For SnS2 (Fd-3m), we search for the shear strain between [001] and [110] that yields a mean nearest-neighbour distance of 2.5664 Å, allowing a deviation of 0.0004 Å. Each trial is a calculation with PBEsol in VASP 6.6.1. Runs can be made at 0, +1.8, +3.6 and +5.4 %, but not at values in between or beyond these.

Starting at 0 %, we obtain 2.5721 Å. An extreme setting was used for the first run, and the value it produced is too high. This leaves settings on one side only, and the natural next step is +3.6 %. That run gives 2.5665 Å. That is within the tolerance around the target of 2.5664 Å, which brings the search to an end.